The task is to find, among 11 crystals of space group P-3m1, one whose elastic constant C11 is 302.21 GPa within 10.00 GPa. Calculations use MACE-MPA-0 in MACE, one crystal at a time. Earlier calculations give the following mean nearest-neighbour distance for the candidates.

| candidate | mean nearest-neighbour distance (Å) |
|---|---|
| Fe5CoTe6 | 2.593 |
| Au2PdSn3 | 2.803 |
| Zr2CN4 | 1.735 |
| GdScO3 | 2.232 |
| LaYAl2O6 | 1.960 |
| Sr3HfTi2O9 | 2.137 |
| HgPt2Te3 | 2.696 |
| SrCd2Sb2 | 3.014 |
| Ti2NbN3 | 2.125 |
| HfMo2CN2 | 2.174 |
| CoNiS2 | 2.337 |

Guide for crystals of space group P-3m1, from earlier results: a larger mean nearest-neighbour distance mostly comes with a lower elastic constant C11.

Calculated first, HgPt2Te3 has an elastic constant C11 of 95.70 GPa. That is too low, so a crystal with a smaller mean nearest-neighbour distance is next: Ti2NbN3, at 2.125 Å. It gives 462.13 GPa. A linear estimate gives a mean nearest-neighbour distance of about 2.374 Å. The closest remaining candidate is CoNiS2, at 2.337 Å, with 161.99 GPa. A straight line through the last two results puts the target at a mean nearest-neighbour distance of about 2.238 Å. Of those left, GdScO3 comes nearest (2.232 Å) and gives 237.65 GPa. On a straight line through the last two points, the target lies near a mean nearest-neighbour distance of 2.142 Å. Sr3HfTi2O9 (2.137 Å) is nearest and yields 303.20 GPa. This crystal is the one looked for, found after five runs.